**Finding a crystal with a set minimum direct gap among crystals of three elements**

This search runs through 12 crystals of three elements one by one. It stops at a minimum direct gap of 1.28 eV, within 0.10 eV. All calculations use G0W0@LDA in ABINIT. These calculations start from structures relaxed with r2SCAN. Each candidate's mean atomic mass is listed below. No calculation is needed for it.

| candidate | structure | mean atomic mass (u) |
|---|---|---|
| CsCaF3 | cubic perovskite | 46 |
| SrSnO3 | cubic perovskite | 51 |
| RbNaSe | half-Heusler | 62 |
| KNbSe3 | R3m | 74 |
| KNaSe | half-Heusler | 47 |
| CsNaSe | half-Heusler | 78 |
| TaFeSb | half-Heusler | 120 |
| AlAuS2 | P6_3/mmc | 72 |
| HfTiO4 | P-4m2 | 48 |
| CaSnO3 | cubic perovskite | 41 |
| LiAlS2 | P6_3/mmc | 25 |
| CsLi2Sb | Heusler | 67 |

Earlier results cover crystals of three elements. In these, the minimum direct gap is mostly smaller where the mean atomic mass is higher. The search uses this as a guide. SrSnO3 is calculated first. It gives 4.00 eV. That is too high. The next candidate has a higher mean atomic mass: CsNaSe, at 78 u. It gives 3.00 eV. The value lies above the target. A candidate with a higher mean atomic mass is needed. TaFeSb, at 120 u, gives 1.31 eV. The result matches 1.28 eV. This crystal is the answer.